We seek a crystal among 9 point defects in crystals that contain molybdenum with a substitution energy of -0.7 eV, within 0.1 eV. The substitution energy is computed for one candidate at a time. The calculations use r2SCAN in VASP.

Each candidate's change in volume per atom was calculated before. The values are listed here.

| candidate | crystal structure | defect | change in volume (%) |
|---|---|---|---|
| MoSiC | I4mm | As-doped, cell of 27 atoms | 3.209 |
| TaMoC2 | P-6m2 | O-doped, cell of 48 atoms | -0.154 |
| W2MoC3 | P-6m2 | P-doped, cell of 24 atoms | 3.381 |
| Mo3Si | Fm-3m | Ga-doped, cell of 32 atoms | 0.562 |
| MoSi4C5 | P3m1 | Ga-doped, cell of 40 atoms | 0.933 |
| NbCuWMo | F-43m | Fe-doped, cell of 32 atoms | -0.125 |
| TiNb2MoN4 | P-6m2 | Bi-doped, cell of 32 atoms | 3.951 |
| TiTaAl12Mo2 | I4/mmm | Si-doped, cell of 32 atoms | -0.165 |
| WMo3N4 | P-3m1 | Nb-doped, cell of 32 atoms | 0.348 |

The choice rests on earlier results for point defects in crystals that contain molybdenum. There, a larger change in volume per atom mostly comes with a higher substitution energy.

First candidate: Ga-doped MoSi4C5, with a substitution energy of 1.1 eV. The value is too high. We choose Fe-doped NbCuWMo, whose change in volume per atom is smaller, at -0.125 %. It returns -0.7 eV. This crystal fits. The search is complete after two runs.